### Finding the strain along [010] under uniaxial stress that gives Ti3MoCN (Imm2) a desired density

Suppose we need the density of Ti3MoCN (Imm2) to be 5.618 g/cm³, within 0.010 g/cm³. Calculations with PBE in SIESTA tell us which strain along [010] under uniaxial stress achieves this. Calculations are available only at the following settings: -3, -1.5, 0, +1.5 and +3 %.

At 0 %, the first run gives 5.665 g/cm³. The value so far is too high. Since stretching a crystal usually lowers its density, the next setting to try is +1.5 %, which gives 5.616 g/cm³. This is within the tolerance, so the search ends here after two runs. Exactly 5.618 g/cm³ would correspond, by interpolation between the runs, to about +1.44 %.